# In search of the right biaxial strain in the (0001) plane: the minimum direct gap of YScGaN3 (P3m1)

At which biaxial strain in the (0001) plane does the minimum direct gap of YScGaN3 (P3m1) come to 1.56 eV, within 0.02 eV? I tried to answer this with PBEsol calculations in VASP. The settings available to me were limited to -3.6, -2.4, -1.2 and 0 %.

The first calculation, at 0 %, comes out at 1.72 eV.

At the edge of the available range, the first setting gives a value above the target. The search is thus restricted to one side. Setting -1.2 % is tried next and yields 1.65 eV.

A straight line through the last two runs reaches the target at about -2.7 %. The nearest setting available is -2.4 %, and it gives 1.57 eV.

Since this is within the tolerance, there was no need for another run.